**Finding the biaxial strain in the (11-20) plane that gives GaAlN2 (P3m1) a chosen density**

Here the biaxial strain in the (11-20) plane serves as the setting to be tuned. The goal is a density of 4.930 g/cm³ for GaAlN2 (P3m1), within 0.010 g/cm³, as calculated with LDA in SIESTA 5.4.2. Runs could be carried out at -1.5, -0.75, 0, +0.75 and +1.5 % and at no other setting.

The search begins at 0 %, which gives 4.836 g/cm³. It is known that stretching a crystal usually lowers its density. With the current value too low, this fixes the side on which the next setting lies. The run at -1.5 % gave 4.932 g/cm³. With this result, the target of 4.930 g/cm³ is met within the tolerance. The search is complete.